Volume per atom of Zr2Ni (I4/mcm) as a function of biaxial strain in the (001) plane

We sought the biaxial strain in the (001) plane at which the volume per atom of Zr2Ni (I4/mcm) reaches 18.767 Å³ within 0.030 Å³, using PBE calculations in Quantum ESPRESSO 7.5. Calculations are available only at the following settings: 0, +1, +2 and +3 %.

We began at 0 %, which yields 18.429 Å³.
It is known that stretching a crystal usually gives it more volume. As the value so far was too low, the search moved to +1 %, where the result was 18.611 Å³.
Drawing a straight line through the two most recent runs gives an estimate of about +1.9 %. The nearest setting available is +2 %, which yields 18.765 Å³.
The tolerance is thus satisfied, and the search terminates after three runs.